## Searching among crystals that contain ruthenium for a target density of states near the Fermi level

The aim here is to identify, among 13 crystals that contain ruthenium, a crystal whose density of states near the Fermi level equals 1.41 states/eV per atom within 0.03 states/eV per atom. Candidates are calculated one after another with PBEsol in SIESTA. Previous calculations supply the following values of the mean nearest-neighbour distance for the candidates.

| candidate | structure | mean nearest-neighbour distance (Å) |
|---|---|---|
| VRuO4 | Cmmm | 1.901 |
| PtRuS4 | Cmmm | 2.326 |
| TiTaRu2 | P4/mmm | 2.668 |
| TaAlNiRu | P4mm | 2.587 |
| RuW3 | P2/m | 2.682 |
| RuGe | Pnma | 2.493 |
| GaRu | CsCl type | 2.600 |
| NiRuSiGe | P2_1/m | 2.369 |
| NiPd2RuSi4 | Pm | 2.380 |
| Ti2CuRu | P4/mmm | 2.634 |
| TaRuGe | P-6m2 | 2.595 |
| TaRu2W | Pmmm | 2.723 |
| ZrRuSb | half-Heusler | 2.728 |

Previous results for crystals that contain ruthenium indicate that the density of states near the Fermi level is mostly higher where the mean nearest-neighbour distance is larger. This relation informs the selection.

VRuO4 is calculated first and gives 0.59 states/eV per atom. To raise the result, the search moves to a larger mean nearest-neighbour distance, selecting RuGe (2.493 Å). The value obtained is 0.78 states/eV per atom. The result lies below the target. A candidate with a larger mean nearest-neighbour distance is therefore selected, namely ZrRuSb, at 2.728 Å, and its calculation yields 1.39 states/eV per atom. With this value, the crystal meets the target of 1.41 states/eV per atom and the search is complete after three runs.